**Selecting a crystal from crystals of two elements by its band gap**

Which of 12 crystals of two elements has a band gap of 1.8 eV, within 0.1 eV? The band gap is calculated for one candidate at a time with HSEsol in VASP. Before these calculations, the structures had been relaxed with a different method, PBE+D3(BJ).

For all candidates, the mean atomic mass is available before the search begins. The values are as follows.

```
candidate          mean atomic mass (u)
HfSe2 (CdI2 type)                   112
HgSe (P3_221)                       140
BiTe (P6_3/mmc)                     168
As2S3 (R-3m)                         49
Bi2Se3 (R-3m)                       131
SnS2 (Fd-3m)                         61
ZrCl4 (P2/c)                         47
Bi2Te3 (R-3m)                       160
ZrCl3 (P6_3/mcm)                     49
SnS2 (I-42d)                         61
As2Se3 (P2_1/c)                      77
In2Se3 (P3m1)                        93
```

For crystals of two elements, earlier results indicate that the band gap is mostly smaller where the mean atomic mass is higher. The search uses this to decide which candidate to try.

The first calculation is for As2Se3. Its band gap comes out as 1.5 eV. The last result falls short of the target, so SnS2 (Fd-3m) is calculated next, with a lower mean atomic mass of 61 u. It gives 1.8 eV. That meets the target of 1.8 eV within the tolerance, and the search stops after two runs.